Strain normal to the plane of ZnCdO2 (P-4m2) as a function of biaxial strain in the (100) plane

ZnCdO2 (P-4m2): the biaxial strain in the (100) plane that gives a strain normal to the plane of −0.81 % within 0.10 % is sought. Each run uses PBEsol+SOC in the unnamed code. The grid of settings is fixed at -1, -0.5, +0.5 and +1 %, so every run has to use one of these.

The starting run, at −0.5 %, yields 0.55 %. Current result: too high. Because a crystal that is stretched in a plane usually gets thinner across it, +0.5 % is the setting to try next. The run gives −0.60 %. Moving further in the same direction, to +1 %: −1.15 %. +0.5 % and +1 % are adjacent settings whose results enclose −0.81 %. Neither is within tolerance, so the search stops without a match. +0.5 % is nearer, at −0.60 %. By linear interpolation the target would be reached at about +0.69 %.